The pressure that gives TiSi2SnC2 (P3m1) a chosen volume per atom

At which pressure does the volume per atom of TiSi2SnC2 (P3m1) reach 13.6 Å³? A deviation of 0.1 Å³ is allowed. The runs use MACE-MPA-0 in MACE 0.3.16. The settings at which a calculation may be performed are restricted to 0, 2, 4 and 8 GPa.

The first run is at 0 GPa. It gives 14.0 Å³. So far the result was too high. It is known that pressure lowers the volume per atom. That pointed to 4 GPa as the next setting. The run gave 13.6 Å³. This is within the tolerance. The search ends here.